Using rSCAN in GPAW 26.7.0, we calculate the minimum direct gap of 9 crystals that contain magnesium in sequence until one reaches 4.2 eV within 0.1 eV. These calculations start from structures relaxed with r2SCAN.

The mean atomic mass of each candidate is already known and listed below.

```
candidate,structure,mean atomic mass (u)
Mg3As2,Pn-3m,44.6
Mg3ZnO4,P-6m2,25.3
Mg2ZnCdTe4,Cm,92.1
MgIn4CdTe8,F-43m,115.5
Mg2Cd2Te2SeS,Pmm2,80.0
Mg2Si,antifluorite,25.6
Mg3Sb2,Pn-3m,63.3
Mg2TeSe,I-42d,63.8
Mg4ScAlO7,P6_3/mmc,21.6
```

Prior data on crystals that contain magnesium link a higher mean atomic mass with a smaller minimum direct gap in most cases. This relation directs the search.

First, Mg3As2 is calculated, yielding 1.3 eV.

Since the value lies below the target, we choose Mg4ScAlO7, a crystal with a lower mean atomic mass (21.6 u). It returns 4.3 eV.

No further candidates need to be examined, since this crystal meets the tolerance.